The question is which of 9 crystals that contain oxygen has a refractive index of 1.859, within 0.030. The refractive index is calculated with PBEsol in VASP, one candidate at a time.

Values of the minimum direct gap from earlier calculations are available for all candidates and are shown below.

```
candidate   structure  minimum direct gap (eV)
LaCuSeO        P4/nmm                      1.4
La2HfPbO6         R-3                      2.6
MgHfZnSnO6         R3                      3.2
RbHf2AlO6      P4/mmm                      2.5
SiGeSn2O8          Pm                      1.5
SnSiO4             Pc                      3.3
Ba2TaAsO6       Fm-3m                      2.2
LaYH6O6           P-6                      3.7
SrTiO3            R3c                      2.1
```

Within crystals that contain oxygen, previous results suggest that a larger minimum direct gap usually comes with a lower refractive index, so the minimum direct gap serves as a guide.

Starting with RbHf2AlO6, the calculation gives 2.007.

That is too high, so a crystal with a larger minimum direct gap is chosen next: La2HfPbO6, whose minimum direct gap is 2.6 eV. It gives 2.288.

Contrary to the rule of thumb, La2HfPbO6 took the result further from the target, which shows that the minimum direct gap does not decide the matter alone. The search goes on. To bring the result down, a crystal with a larger minimum direct gap is needed, and LaYH6O6, with a minimum direct gap of 3.7 eV, gives 1.867.

This meets the target of 1.859 within the tolerance, so this crystal is the match, after three runs.